Target: a minimum direct gap of 1.21 eV (within 0.01 eV) for Sn4Se3S5 (Cm). The biaxial strain in the (001) plane is varied and each setting is calculated with HSE06@PBE in GPAW 26.7.0. The geometries were relaxed with PBEsol prior to these calculations. Calculations are available only at -2.4, -1.6, -0.8 and 0 %.

A first calculation at 0 % yields 1.29 eV.

Because the first run, at the end of the range, gave too high a value, all remaining candidates lie on one side. The next is -0.8 %, with a result of 1.21 eV.

This satisfies the tolerance. No more settings are tried.